Suppose we need a crystal with a formation energy of -0.3807 eV/atom, within 0.0900 eV/atom, from a set of 10 crystals that contain niobium. Calculations with PBEsol in Quantum ESPRESSO are done for one candidate after another. The table below lists the mean nearest-neighbour distance of each candidate, taken from earlier calculations.

| candidate | structure | mean nearest-neighbour distance (Å) |
|---|---|---|
| Nb4N3 | I4/mmm | 2.155 |
| NbPd3 | I4/mmm | 2.744 |
| NbV2Pt | Ama2 | 2.497 |
| Li2TaNbO6 | C2 | 1.978 |
| SrLi2Nb2O7 | I4/mmm | 2.027 |
| KCaNbPbO6 | F-43m | 2.165 |
| Ta4Nb4SiCN4 | C222 | 2.137 |
| HfTiTa4Nb2C8 | P-1 | 2.206 |
| Nb3CN2 | Immm | 2.174 |
| Li2NbAsO6 | R3 | 1.899 |

For crystals that contain niobium, a larger mean nearest-neighbour distance mostly goes with a higher formation energy, as earlier results show. We use this to choose among the candidates. A first calculation for HfTiTa4Nb2C8 yields a formation energy of -0.7682 eV/atom. Being below the target, this points to a larger mean nearest-neighbour distance, so we try NbV2Pt at 2.497 Å. It yields -0.4011 eV/atom. The result agrees with -0.3807 eV/atom within the tolerance, so this is the crystal that was sought.